The target is a density of 4.17 g/cm³ for TiC (P6_3/mmc), with a tolerance of 0.01 g/cm³. The setting varied is biaxial strain in the (10-10) plane, and each point is calculated with PBEsol in VASP 6.6.1. Runs are restricted to -2, -1, 0, +1 and +2 %, with no intermediate settings possible.

The search begins at 0 %, with a result of 4.21 g/cm³. Because stretching a crystal usually lowers its density, a value that is too high points to +1 % as the next setting. That run gives 4.17 g/cm³. The search ends at +1 %, which gives 4.17 g/cm³ and so meets the target.